Finding the share of Sc replaced by In that gives ScN (rock salt) a target transverse speed of sound

Question: at which share of Sc replaced by In does the transverse speed of sound of ScN (rock salt) reach 6.3 km/s, within 0.1 km/s? Calculations with LDA in SIESTA 5.4.2 answer it. Settings are limited to 0, 25, 50, 75 and 100 %.

At 75 %, the first run gives 3.8 km/s. Too low. One run gives no direction, so the second is at 50 %, giving 4.3 km/s. The last step went the right way but not far enough, so the next run goes further, to 0 %: 6.3 km/s. The result is within tolerance, which ends the search after three runs.